Finding a match for a given formation energy in crystals of space group Cmmm

Search among 13 crystals of space group Cmmm for a formation energy of -0.639 eV/atom, tolerance 0.100 eV/atom. Method: LDA in VASP, one candidate per run. Earlier calculations give the volume per atom of each candidate:

| candidate | volume per atom (Å³) |
|---|---|
| ZrTiSi2 | 15.552 |
| Mg6ZnCdS8 | 17.033 |
| V2WMoO8 | 10.036 |
| ZnAg3 | 15.444 |
| Mn2FePt3 | 13.057 |
| TiGeO4 | 9.691 |
| Mg6ZnCdO8 | 9.627 |
| NbRe5 | 14.921 |
| Ti4Si3Ge | 14.160 |
| Cr3MoO12 | 11.796 |
| Sr3ZrHf2O9 | 13.556 |
| Mg6ZnCdSe8 | 19.727 |
| MoGeO4 | 9.983 |

Earlier results for crystals of space group Cmmm show that a larger volume per atom mostly goes with a higher formation energy. This guides the choice. First candidate: ZnAg3. Its formation energy is -0.030 eV/atom. Too high. We choose Ti4Si3Ge, with a smaller volume per atom of 14.160 Å³. It gives -0.602 eV/atom. This crystal fits the target -0.639 eV/atom. The search ends here, after two runs.